**Adjusting strain along [001] under uniaxial stress to reach a target volume per atom for ZrTiSi2 (Pmc2_1)**

This section determines the strain along [001] under uniaxial stress for which the volume per atom of ZrTiSi2 (Pmc2_1) is 15.98 Å³ within 0.01 Å³. All runs use PET-OMAD-S in UPET. Runs are available at -0.5, 0, +0.5 and +1 % and at no intermediate or further settings.

A first run at 0 % results in 16.02 Å³. It is known that stretching a crystal usually gives it more volume. With the current value too high, this points to −0.5 % as the next setting. The run gave 15.98 Å³. This meets the target within the tolerance. The search stops here, with two runs made in total.